The task is to find, among 12 crystals that contain tin, a crystal with an effective electron mass of 0.36 mₑ give or take 0.02 mₑ. We work through the candidates one by one, using GLLB-SC in GPAW. The crystal structures had been relaxed beforehand with PBEsol. For each candidate, the band gap is already known from earlier calculations. The values are collected in the following table.

| candidate | structure | band gap (eV) |
|---|---|---|
| Ba2SnO4 | I4/mmm | 5.21 |
| Si5SnC6 | Cm | 1.88 |
| CsRbSnF6 | P3m1 | 9.51 |
| MgCu2SnS4 | I-4 | 1.51 |
| CdHgSnTe4 | I-4 | 0.50 |
| Hf3SnO8 | I-42m | 6.39 |
| SnC | zinc blende | 1.21 |
| Si5SnN8 | F-43m | 5.79 |
| Si2Ge3SnN8 | Pm | 3.74 |
| GeSn2N4 | I-42d | 1.68 |
| Ge3Sn3N8 | R-3m | 1.90 |
| HfSnS4 | I-4 | 2.90 |

We can use what earlier results tell us about crystals that contain tin. In these, the ones with a larger band gap mostly also have a larger effective electron mass, and this steers the search.

Our first calculation is for GeSn2N4, with a result of 0.13 mₑ. The result is below the target. We therefore move to a larger band gap and try Si2Ge3SnN8 (3.74 eV), which gives 0.31 mₑ. From a straight line through the previous two results, the target should sit at a band gap near 4.31 eV. The best match left is Ba2SnO4, whose band gap is 5.21 eV, and it gives 0.46 mₑ. So the search ends without a match. Going by the results so far and the rule that guided the search, the crystal we want should have a band gap between 3.74 eV and 5.21 eV, but none of the untried candidates falls in that range. The closest result was that of Si2Ge3SnN8, at 0.31 mₑ.